# Screening crystals of space group Pmmm by Young's modulus

Among 8 crystals of space group Pmmm, we want one whose Young's modulus is 409 GPa, within 10 GPa. The Young's modulus comes from PBEsol calculations in CP2K, one crystal at a time.

Here is the formation energy for each candidate, taken from earlier calculations.

```
candidate  formation energy (eV/atom)
NbCoIrRu                        −0.29
TaCoIrRu                        −0.38
Pb4SeS3                         −0.60
TaAlB4                          −0.36
Pb4TeSeS2                       −0.52
Pb4Te3Se                        −0.49
Ti2TaVSi4                       −0.48
Pb4Te2SeS                       −0.48
```

Which candidate comes next? For crystals of space group Pmmm, earlier results help. A higher formation energy there mostly means a higher Young's modulus.

For Pb4Te3Se, the first candidate, the Young's modulus is 69 GPa.

This is too low. So we pick a crystal with a higher formation energy: NbCoIrRu, with −0.29 eV/atom. It gives 408 GPa.

NbCoIrRu gives 408 GPa. This meets the target of 409 GPa. It took two runs.